The question is this. At which pressure does the maximum zone-centre phonon frequency without LO shift of WC (WC type) reach 618.96 cm⁻¹, within 0.90 cm⁻¹? Calculations with PET-OMat-S in UPET 0.3.1 will answer it. Calculations are available only at the following settings: 0, 2.5, 5 and 7.5 GPa.

The first run, at 0 GPa, gives 613.09 cm⁻¹. The value from the first run is too low. That run used the outermost setting, so nothing lies further in that direction. We therefore turn to 5 GPa, and obtain 624.84 cm⁻¹.

The last two runs define a straight line. It meets the target at roughly 2.5 GPa. The closest setting available is 2.5 GPa, with a result of 619.03 cm⁻¹. At 2.5 GPa, the result of 619.03 cm⁻¹ is acceptable. The search is complete.